We search 15 crystals of space group P3m1 that contain nitrogen for a volume per atom of 15.3 Å³ within 0.3 Å³, calculating each candidate separately with r2SCAN+rVV10 in VASP.

Below, we list the mean atomic mass that is already known for each candidate.

| candidate | mean atomic mass (u) |
|---|---|
| Ga3B3SbN5 | 36.1 |
| Ga3B3P2N4 | 30.0 |
| MgSnN2 | 42.8 |
| Ga3B3AsN5 | 32.2 |
| AlB5P2N4 | 16.6 |
| InSbAsN | 81.4 |
| HfNbCN | 74.4 |
| Al3B3P2N4 | 19.3 |
| InAlN2 | 42.5 |
| Al3In3PN5 | 43.9 |
| In3B3P2N4 | 41.2 |
| Ga4SbN3 | 55.3 |
| Hf2TiC2N | 73.8 |
| Ga3Sb2As3N4 | 61.1 |
| ScGaN2 | 35.7 |

Among crystals of space group P3m1 that contain nitrogen, a higher mean atomic mass mostly goes with a larger volume per atom, according to earlier results. The search uses this to pick candidates.

For Ga3Sb2As3N4, the first candidate, the calculation yields 17.2 Å³. To bring the value down, the next candidate is Al3In3PN5, with a lower mean atomic mass of 43.9 u. It gives 14.3 Å³. A linear estimate from the last two results places the target near a mean atomic mass of 49.8 u. The closest remaining candidate is Ga4SbN3, at 55.3 u, which yields 15.2 Å³. This is the crystal the search looks for, so the search stops.